The question for this part of the work was at what strain along [11-20] under uniaxial stress the transverse strain of InCuO2 (R3m) comes to 0.7 %, within 0.1 %. We answered it with PBE calculations in the unnamed plane-wave code. Only the settings -1.5, -0.75, +0.75 and +1.5 % were available for runs, and no values between them have been computed.

We began at -0.75 % and obtained 0.4 %.

The value obtained so far was too low, and since a crystal that is stretched in one direction usually shrinks across it, the search moved to -1.5 %, which gave 0.7 %. This lies within the tolerance, so the search ended here after two runs.